The share of O replaced by N at which SiGe3O8 (P2/m) reaches a target distance to the site's neighbours

We want to find the share of O replaced by N at which the distance to the site's neighbours of SiGe3O8 (P2/m) reaches 1.8816 Å, within 0.0040 Å. We answer this with calculations using PBE in Quantum ESPRESSO. Only the following settings are possible for the runs: 0, 3.12, 6.25 and 12.5 %.

We start at 12.5 %. The result is 1.8974 Å. The search started at one end of the range, and the result was too high. That leaves only the settings on one side. I chose 6.25 % for the next run. The result was 1.8919 Å.

We moved in the right direction but did not reach the target. So we continue to 3.12 %. The result is 1.8900 Å. The last step went the right way, but not far enough. So we go further, to 0 %. This gives 1.8705 Å. Between 0 % and 3.12 % there is no other setting. The target of 1.8816 Å lies between their results, but neither is within the tolerance. The closest is 3.12 %, with 1.8900 Å. A linear estimate gives about 1.8 %.

Table of all runs, in the order they were carried out:

```
share replaced (%),mean distance to neighbours (Å)
12.5,1.8974
6.25,1.8919
3.12,1.8900
0,1.8705
```